Tuning the mean nearest-neighbour distance of Al2GaSb2As (Imm2) by pressure

Aim: to find the pressure at which the mean nearest-neighbour distance of Al2GaSb2As (Imm2) reaches 2.514 Å, within 0.004 Å. Method: PBEsol calculations in VASP. The available settings are limited to 0, 1.5, 3, 4.5 and 6 GPa, and each run uses one of these.

The first run is made at 0 GPa and gives 2.532 Å. The current result is too high. It is known that pressure usually brings the atoms closer together, so the search moves to 1.5 GPa, where the value is 2.511 Å. This is within the tolerance, and the search ends.